Selecting among crystals that contain cadmium by bulk modulus

The runs below search 14 crystals that contain cadmium for one with a bulk modulus of 140.34 GPa, within 4.00 GPa. Candidates are taken in turn, and each is calculated with MACE-MPA-0 in MACE. Earlier calculations give the formation energy of each candidate, and these values are listed in the following table.

```
candidate       structure  formation energy (eV/atom)
Mn2ZnCdTe4             Pm                     -0.3133
ZnCdCu2O4              Pm                     -0.8922
Cd5TeSe4            I-4m2                     -0.6006
CaBe6CdS8           P-42m                     -0.9399
Zn3CdSi2Ge2O12         P1                     -1.8259
LiLaCdP2             Pmmm                     -0.7425
HfCdSi2O7              C2                     -2.8813
ZrCdO3                R32                     -2.5356
Cd2PbS3             P-3m1                     -0.5102
MgZn3Cd2S6           P31m                     -0.8381
Mg2ZnCdO4            Amm2                     -2.0172
Zn2Cd2Te2SeS         Pmm2                     -0.5539
CdPbTeSe              R3m                     -0.4418
Mg2ZnCdO4              C2                     -2.0194
```

The choice of candidates followed a trend seen in earlier results for crystals that contain cadmium, where a higher formation energy mostly comes with a lower bulk modulus. The first candidate is Cd5TeSe4, which gives 38.12 GPa. That result is too low, so the next candidate is a crystal with a lower formation energy: ZrCdO3, whose formation energy is -2.5356 eV/atom. It gives 129.07 GPa. A straight line through the last two results puts the target at a formation energy of about -2.7754 eV/atom. Of the candidates left, HfCdSi2O7 comes closest, with -2.8813 eV/atom, and gives 143.20 GPa. This crystal is therefore the one the search was looking for, found after three runs.